Search log for Na6GeS (P-6m2): which pressure gives a volume per atom of 26.35 Å³, with a tolerance of 0.20 Å³? Each point is a PBE calculation in SIESTA 5.4.2. Of all possible settings, only 0, 1, 2 and 4 GPa can be used in a run.

The search starts at 4 GPa, which gives 22.47 Å³. With the value too low and the fact that pressure lowers the volume per atom, 1 GPa is the next setting to run. It yields 25.00 Å³.

Fitting a straight line to the last pair of runs points to about -0.6 GPa. At 0 GPa, the nearest setting on offer, the result is 26.22 Å³. Close enough to 26.35 Å³. Done after three runs.